### Selection of a crystal by shear modulus from crystals that contain nitrogen

Target: a shear modulus of 136.51 GPa, within 5.00 GPa, among 13 crystals that contain nitrogen. Each candidate is calculated in turn with PET-OMAD-S in UPET 0.3.1.

Earlier calculations provide the formation energies below for the candidates.

```
candidate,structure,formation energy (eV/atom)
Y7GaN8,P-6m2,-1.53
Ta6CN2,P312,-0.96
Zr3Ti3C2N4,Pmm2,-1.61
Ti2WCN2,Imm2,-1.17
Al2Ga2SbN3,Pm,-0.48
AlGaIn4N6,P3m1,-0.28
Si3Ge3N8,C2,-0.66
ZrNb2Mo3N6,P3m1,-0.93
YTi3N4,Pm-3m,-1.74
Ga3In2As3N2,Imm2,-0.09
HfTaNb4N6,Amm2,-1.42
KN3,R-3m,-0.25
ZrSi5N8,F-43m,-1.08
```

Among crystals that contain nitrogen, a higher formation energy has mostly gone with a lower shear modulus in earlier results. The search uses this as a guide. The first candidate is AlGaIn4N6, with a shear modulus of 59.36 GPa. This is too low, so a crystal with a lower formation energy is next: Ta6CN2, at -0.96 eV/atom. It gives 133.47 GPa. With the target of 136.51 GPa met within tolerance, this crystal ends the search. In total, two runs were made.